# Biaxial strain in the (0001) plane required for a given band gap of LiIO3 (P6_3)

The target is a band gap of 5.22 eV ± 0.03 eV for LiIO3 (P6_3). The biaxial strain in the (0001) plane is varied, and each setting is evaluated with HSE06@PBE in GPAW. The geometries were taken from an earlier relaxation with PBE. The runs are restricted to the settings -2, -1, 0, +1 and +2 %.

The search was started at 0 %, where a value of 4.96 eV was obtained.

A value below the target was obtained, and one run alone gives no direction, so +2 % was tried next, with the result 5.20 eV.

With this result inside the tolerance, the search was concluded after two runs.